To find the biaxial strain in the (001) plane that brings the volume per atom of YNiSb (half-Heusler) to 21.422 Å³, within a tolerance of 0.050 Å³, a sequence of r2SCAN calculations was run with VASP. Only the settings -1.6, -0.8, 0, +0.8 and +1.6 % are accessible to the calculations, which restricts the comparison to these points.

The first run, at 0 %, gives 21.150 Å³.

The result so far was too low, and since stretching a crystal usually gives it more volume, the next run used +0.8 %, which gave 21.419 Å³. Since this meets the target of 21.422 Å³ within the tolerance, the search ended here, having required two runs in all.